Tuning the density of TaGe2Sb (R3m) through the biaxial strain in the (0001) plane

At which biaxial strain in the (0001) plane does the density of TaGe2Sb (R3m) reach 8.522 g/cm³, within 0.020 g/cm³? We answer this with calculations using PBE in CP2K. Only a fixed set of settings is available. These are 0, +1, +2 and +3 %.

We start at 0 %. The result is 8.640 g/cm³.

The result so far is too high. We know that stretching a crystal usually lowers its density. So the next run uses +1 %. It gives 8.533 g/cm³.

The result agrees with 8.522 g/cm³ within the tolerance. The search ends after two runs.